The mean nearest-neighbour distance of GeSn (wurtzite) is to be brought to 2.6302 Å, within 0.0020 Å, by varying the pressure. Each run is a PBEsol calculation in the unnamed plane-wave code. Only the settings 0, 0.5, 1 and 1.5 GPa are available for runs.

The search starts at 0.5 GPa, which gives 2.6351 Å. The result so far is too high. As pressure usually brings the atoms closer together, the search moves to 1.5 GPa, which yields 2.6200 Å. The last two runs give a linear estimate of about 0.82 GPa. At 1 GPa, the nearest available setting, the result is 2.6274 Å. No setting meets the target. 0.5 GPa and 1 GPa are neighbours whose results bracket 2.6302 Å, but neither lies within the tolerance. The closer is 1 GPa, with 2.6274 Å. A straight line between the two reaches 2.6302 Å at about 0.82 GPa.